Calculations with PBE in Quantum ESPRESSO 7.5 are used to find at which strain along [010] under uniaxial stress the density of CoWSi (Amm2) comes to 12.187 g/cm³, within 0.010 g/cm³. Only the settings -1.6, -0.8, 0, +0.8 and +1.6 % can be used.

We start at 0 %. The result is 12.131 g/cm³. The current result is too low. It is known that stretching a crystal usually lowers its density. This points to -1.6 %, which gives 12.235 g/cm³. From a straight line through the last two points, the target lies at about -0.86 %. The run at -0.8 % gives 12.183 g/cm³. This is within the tolerance, so the search ends.